Tuning the mean nearest-neighbour distance of FeGe (P6/mmm) by biaxial strain in the (0001) plane

For FeGe (P6/mmm), the biaxial strain in the (0001) plane is sought at which the mean nearest-neighbour distance equals 2.4547 Å to within 0.0006 Å. The calculations employ MACE-MPA-0 and were run in MACE. The available settings are limited to -0.5, 0, +0.5 and +1 %, and calculations at intermediate values are not possible.

The initial run was made at 0 % and produced 2.4559 Å. It is established that stretching a crystal usually moves its atoms apart. Given that the value so far is too high, the next setting to examine is −0.5 %, and its result is 2.4531 Å. No setting meets the tolerance. The neighbouring settings −0.5 % and 0 % give results on either side of the target of 2.4547 Å, but neither lies close enough to it. The closer of the two is 0 %, at 2.4559 Å. Linear interpolation between the two results places the target at approximately −0.21 %.